### Which share of V replaced by Mo gives VB2 (P6/mmm) the wanted bulk modulus

To find the share of V replaced by Mo at which the bulk modulus of VB2 (P6/mmm) is 320 GPa, within 1 GPa, I ran a series of calculations with PBEsol in VASP. The settings open to us are 0, 33.3, 66.7 and 100 %, and no other values can be run.

At 0 %, the first calculation came out at 299 GPa. Since the starting run sat at the extreme end of the range and its result was already too low, the search could only move the other way. I tried 66.7 % next and got 311 GPa. The value moved toward the target without reaching it, so the next run was at 100 %, further in the same direction, and came out at 320 GPa. Since this lies within the tolerance, the search was complete after three runs.

Below is the full list of those runs, kept in the order in which they were made.

```
share replaced (%)	bulk modulus (GPa)
0	299
66.7	311
100	320
```